**Finding the strain along [001] under uniaxial stress that sets the transverse strain of MgZnW2O8 (P2)**

This search looks for the strain along [001] under uniaxial stress at which the transverse strain of MgZnW2O8 (P2) comes to -0.714 %, within 0.080 %. Each run uses PET-OMAD-S+D3(BJ) in UPET 0.3.1. Only the values -2.4, -1.2, +1.2 and +2.4 % can be sampled in the calculations.

At +1.2 %, the first run gives -0.385 %. The value is too high at this point. We moved to +2.4 %, since a crystal that is stretched in one direction usually shrinks across it. The new value is -0.745 %. This value is close enough to the target. The search is complete after two runs.